**Finding the biaxial strain in the (001) plane that gives CrO3 (Ama2) a desired band gap**

Suppose we need the band gap of CrO3 (Ama2) to be 1.866 eV, within 0.004 eV. Calculations with vdW-DF2 in SIESTA tell us which biaxial strain in the (001) plane achieves this. Before these calculations, all structures were relaxed with PBE+D3(BJ). Calculations are available only at the following settings: -3.6, -2.4, -1.2 and 0 %.

At 0 %, the first run gives 1.928 eV. Starting at the limit of the range, the first run gave too high a value. The remaining settings all lie on one side of it. Of these, -2.4 % comes next. Its run gives 1.866 eV. The result lies within the tolerance of the target value, so no further runs are needed.